Which of 11 crystals that contain nitrogen has a band gap of 1.48 eV, within 0.20 eV? Runs with HSE06 in Quantum ESPRESSO test one candidate at a time. These calculations start from structures relaxed with another method, PBE.

Known mean atomic mass of the candidates:

```
candidate    structure  mean atomic mass (u)
B2PN              P3m1                 16.65
Si3N4           P6_3/m                 20.04
Y2ScAlN4        I4/mmm                 38.22
H4NF            P6_3mc                  6.17
BN         zinc blende                 12.41
ScAlN2            P3m1                 24.99
AlN           wurtzite                 20.49
YScN2           P4/mmm                 40.47
YAlN2           P4/mmm                 35.98
BN            wurtzite                 12.41
LuN          rock salt                 94.49
```

For crystals that contain nitrogen, earlier results link mean atomic mass and band gap. A higher mean atomic mass mostly comes with a smaller band gap. The choice below follows this.

First candidate: BN (zinc blende). Its band gap comes out at 5.90 eV. Too high. So the next candidate has a higher mean atomic mass. This is YScN2, at 40.47 u. Result: 0.98 eV. A straight line through the last two results puts the target at a mean atomic mass of about 37.62 u. Of the candidates left, Y2ScAlN4 comes nearest with 38.22 u, and it gives 1.49 eV. This crystal is the one sought. The search ends.